Task: find the biaxial strain in the (0001) plane at which the in-plane stress of TiMn2 (P6_3/mmc) reaches −2.8 GPa, within 0.6 GPa. Each run calculates the in-plane stress with PET-OMat-S in UPET 0.3.1. The available settings are -2, -1, +1 and +2 %. Runs at other settings are not possible.

At −2 %, the first calculation gives −6.4 GPa.

With the value too low, the search moves toward −1 % because more stretching needs more tensile stress. That run gives −3.1 GPa.

With this result inside the tolerance, the search for −2.8 GPa is complete.